The task is to find the strain along [001] under uniaxial stress that brings the Fermi velocity of ZrH2 (I4/mmm) to 5.027 ×10⁵ m/s, within 0.030 ×10⁵ m/s, using r2SCAN in the unnamed code. Before guessing, remember that the setting can only be -3.6, -2.4, -1.2 and 0 %, because those are the runs we are able to do.

Our first run is at 0 %, and it returns 4.577 ×10⁵ m/s.

Look at where we started: an end of the range, and the value was already too low. Only one direction is left, so we go to -1.2 %, which gives 4.816 ×10⁵ m/s.

Drawing a straight line through these two points, the target falls at roughly -2.3 %. We go to -2.4 %, the closest setting we can use, and get 5.016 ×10⁵ m/s.

That is within the tolerance, so we stop.

All the runs just described are collected below, in the order they were carried out.

| strain (%) | mean Fermi velocity (×10⁵ m/s) |
|---|---|
| 0 | 4.577 |
| -1.2 | 4.816 |
| -2.4 | 5.016 |